# The volume per atom we want: a search through crystals that contain barium

The question is which of 12 crystals that contain barium has a volume per atom of 12.405 Å³, within 0.400 Å³. I calculate the volume per atom with PBE in VASP, one candidate at a time.

Each candidate's mean atomic mass, already known beforehand, is in the table below.

```json
[
  {"candidate": "BaMn3Ni6P5 (P6_3/mmc)", "mean atomic mass (u)": 54},
  {"candidate": "Ba2Hf3PbO9 (P4/mmm)", "mean atomic mass (u)": 77},
  {"candidate": "BaRh2B2 (I4/mmm)", "mean atomic mass (u)": 73},
  {"candidate": "BaTi2PbO6 (Pmm2)", "mean atomic mass (u)": 54},
  {"candidate": "Ba3Hf3Al2N2 (P-4m2)", "mean atomic mass (u)": 103},
  {"candidate": "Ba2MgNi4Ge4 (Cmcm)", "mean atomic mass (u)": 75},
  {"candidate": "BaSnO2 (R3m)", "mean atomic mass (u)": 72},
  {"candidate": "Ba2Li2Mg2O5 (P-3m1)", "mean atomic mass (u)": 38},
  {"candidate": "Ba2SO (P3m1)", "mean atomic mass (u)": 81},
  {"candidate": "BaNiS2 (P4/nmm)", "mean atomic mass (u)": 65},
  {"candidate": "BaCaRu2O6 (P4/mmm)", "mean atomic mass (u)": 48},
  {"candidate": "Ba2YbSbO6 (Fm-3m)", "mean atomic mass (u)": 67}
]
```

The choice follows a trend from earlier results for crystals that contain barium: a higher mean atomic mass mostly comes with a larger volume per atom.

Ba2Hf3PbO9 goes first, at 14.661 Å³. That is too high, so I take a crystal with a lower mean atomic mass next: BaSnO2, whose mean atomic mass is 72 u. It gives 21.851 Å³. BaSnO2 goes the wrong way, contrary to the rule of thumb. The mean atomic mass alone does not decide the result. Since the result lies above the target, I pick BaCaRu2O6, whose mean atomic mass is lower at 48 u. It gives 12.630 Å³. It falls within the tolerance, so this crystal is the one, found after three runs.